Sought is the biaxial strain in the (11-20) plane at which InP (wurtzite) has a minimum direct gap of 1.52 eV (within 0.01 eV). Calculations with HSE06@PBE in GPAW are used for this. The crystal structures had been relaxed with PBEsol before these calculations. Runs may be carried out at -3, -2, -1 and 0 %, and at no other settings.

A first run at 0 % gives 1.42 eV. Too low a value was returned by the first run, made at an extreme setting. This left settings on a single side, of which −1 % was taken next. It gave 1.48 eV. The linear estimate from the last two runs is about −1.7 %. At −2 %, the closest setting available, 1.52 eV is obtained. Since the tolerance is satisfied, the search stops at this point, after three runs.